Task: among 15 nitrogen-doped crystals, find one with a substitution energy of 4.27 eV, within 0.30 eV. The substitution energy is calculated one candidate at a time with SevenNet-l3i5+D3(BJ) in SevenNet. Earlier calculations give the change in volume per atom of each candidate:

```
candidate  crystal structure                                                              defect  change in volume (%)
GaInO3                   R32                                           N-doped, cell of 40 atoms                  0.62
Ca3PbO                 Pm-3m                                           N-doped, cell of 35 atoms                 −0.03
Y2CS                    R-3m                                           N-doped, cell of 28 atoms                 −0.67
LaClO                 P4/nmm                                           N-doped, cell of 24 atoms                  0.46
YClO                  P4/nmm                                           N-doped, cell of 24 atoms                  0.85
MgZnGe2O6                 R3                                           N-doped, cell of 40 atoms                  0.66
AlClO                   Pmmn                                           N-doped, cell of 24 atoms                  2.19
Si2SnC3                 Imm2                                           N-doped, cell of 30 atoms                 −0.80
La2O3                   C2/m  N-doped, −1% biaxial strain in the (11-20) plane, cell of 30 atoms                  0.39
Sb2O5                   Cmcm                                           N-doped, cell of 42 atoms                  0.29
SiC                   P6_3mc                                           N-doped, cell of 32 atoms                 −0.29
SiSn3O8                 Cmmm                                           N-doped, cell of 24 atoms                  0.96
LuScSi2O7                 C2                                           N-doped, cell of 33 atoms                  0.31
TiSi3O8                 Immm                                           N-doped, cell of 36 atoms                  1.24
SnSiO4                  Cmmm                                           N-doped, cell of 24 atoms                  0.17
```

Earlier results for nitrogen-doped crystals show that a larger change in volume per atom mostly goes with a higher substitution energy. This guides the choice.

N-doped Si2SnC3 comes first, with a substitution energy of −1.85 eV. Too low. A crystal with a larger change in volume per atom comes next: N-doped YClO, at 0.85 %. It gives 5.17 eV. To bring the value down, the next candidate has a smaller change in volume per atom: N-doped GaInO3 (0.62 %). It returns 4.42 eV. Done in three runs: this crystal is the one that was looked for.